The task is to find, among 12 crystals of space group Cm, a crystal whose Debye temperature is 489.2 K within 10.0 K. We use MACE-MPA-0 in MACE 0.3.16 and calculate one candidate after the other. The table below lists the mean atomic mass of each candidate, which is already known.

| candidate | mean atomic mass (u) |
|---|---|
| ScGa2N3 | 37.7 |
| Ni3Au2Sb2 | 116.2 |
| CoNiPd2 | 82.6 |
| Ga6PN5 | 43.3 |
| MgInAgSe3 | 80.7 |
| Zn2CdTe2S | 88.4 |
| Al6Sb5As | 70.5 |
| AlGa2SbN2 | 52.7 |
| Si3Ge3Sn2 | 67.4 |
| AlGa5AsP5 | 50.4 |
| Na4Mg4SbP3 | 33.7 |
| Sn4TeSe2S5 | 76.7 |

We pick candidates with one trend in mind. In earlier results for crystals of space group Cm, a higher mean atomic mass mostly came with a lower Debye temperature.

1. First we calculate Sn4TeSe2S5 and obtain 231.7 K.
2. That is too low, so the next candidate should have a lower mean atomic mass: ScGa2N3, with 37.7 u. It gives 500.0 K.
3. A straight line through the last two results puts the target at a mean atomic mass of about 39.3 u. Of the remaining candidates, Ga6PN5 (43.3 u) comes nearest, and it gives 491.7 K.

This is within the tolerance, so this crystal is the one we were looking for.